Among 11 crystals that contain oxygen, one with a longitudinal speed of sound within 0.20 km/s of 7.05 km/s is sought. Calculations with SevenNet-0+D3(BJ) in SevenNet 0.13.0 are run for one candidate at a time.

For each candidate, the volume per atom is already known from earlier calculations:

| candidate | volume per atom (Å³) |
|---|---|
| NaTi2BiO6 (Fm-3m) | 11.541 |
| Si4SN4O (Cm) | 12.429 |
| TiSiO4 (P2) | 15.799 |
| Ti2SiGeO8 (Imm2) | 9.595 |
| Lu4NbGaO10 (Cc) | 14.077 |
| MgIn4CdO8 (F-43m) | 13.660 |
| Sr2CdTeO6 (C2/m) | 13.964 |
| Sr2ZrTiO6 (Amm2) | 13.542 |
| SiSn3O8 (P2) | 10.989 |
| TaNbGa2O8 (P2) | 10.799 |
| Y2TaNbO8 (P2) | 12.404 |

Earlier results for crystals that contain oxygen show that those with a larger volume per atom mostly have a lower longitudinal speed of sound. This guides the choice of candidates.

First in line is Sr2CdTeO6, with a longitudinal speed of sound of 5.08 km/s. With the result too low, NaTi2BiO6 follows, having a smaller volume per atom of 11.541 Å³. It gives 6.97 km/s. For NaTi2BiO6, the result of 6.97 km/s meets the target. In total, two runs were needed.